Task: among 12 point defects in crystals that contain tin, find one with a maximum gap near the Fermi level of 1.5 eV, within 0.1 eV. Method: PBEsol. Program: the unnamed code. One candidate per run.

The distance to the site's neighbours of every candidate is known from earlier calculations:

| candidate | crystal structure | defect | mean distance to neighbours (Å) |
|---|---|---|---|
| SrSnS3 | Pnma | Bi-doped, cell of 40 atoms | 2.734 |
| Si5Ge6Sn | C2 | Ga-doped, cell of 48 atoms | 2.433 |
| MgSnO3 | R-3 | Li-doped, cell of 40 atoms | 2.206 |
| Si6Ge7Sn | C2 | 8.33% B | 2.122 |
| SrSnO3 | Imma | 4.17% S | 2.372 |
| SiGe2SnO8 | Cmm2 | 12.5% Ga | 1.974 |
| Sn3TeSe8 | – | Bi-doped, sheet, cell of 36 atoms | 2.942 |
| SnSiO4 | C222_1 | Sb-doped, cell of 24 atoms | 1.987 |
| Sn2S3 | Pnma | 6.25% Bi | 2.750 |
| Cu2ZnSnS4 | I-4 | As-doped, cell of 32 atoms | 2.485 |
| BeAg2SnS4 | I-4 | In-doped, cell of 32 atoms | 2.460 |
| HfSnO4 | P-42_1m | Er-doped, cell of 24 atoms | 2.156 |

Guide for the search: in earlier results for point defects in crystals that contain tin, the maximum gap near the Fermi level is mostly smaller where the distance to the site's neighbours is larger.

1. Run 1 is for Ga-doped Si5Ge6Sn. It gives 0.3 eV.
2. This is too low. The next choice is SiGe2SnO8 with 12.5% Ga, whose distance to the site's neighbours is smaller, at 1.974 Å. It gives 1.8 eV.
3. A straight line through the last two results puts the target at a distance to the site's neighbours of about 2.066 Å. Closest among those left is Si6Ge7Sn with 8.33% B (2.122 Å), which gives 0.4 eV.
4. A linear estimate places the target near a distance to the site's neighbours of 2.006 Å. The next candidate is Sb-doped SnSiO4 (1.987 Å), the closest of those remaining, with a result of 1.5 eV.

This crystal meets the target. The search is complete.